**Tuning the minimum direct gap of BaLiGaP2 (I-4m2) through the strain along [001] under uniaxial stress**

At which strain along [001] under uniaxial stress does the minimum direct gap of BaLiGaP2 (I-4m2) come to 0.59 eV, within 0.01 eV? This is answered with calculations using PBE+D3 in GPAW. At settings other than -2, -1, 0, +1 and +2 %, no runs could be done.

We start at +2 %, which gives 0.72 eV. With the first run at the limit of the range and its value too high, only the settings on the far side were left to try. +1 % came next and gave 0.67 eV. From a straight line through the last two runs, the target should be reached near −0.6 %. The run at −1 %, the nearest available setting, gives 0.51 eV. A straight line through the last two runs reaches the target at about 0.0 %. The nearest available setting is 0 %, which gives 0.59 eV. The difference from the target is within the tolerance, and the search was complete after four runs.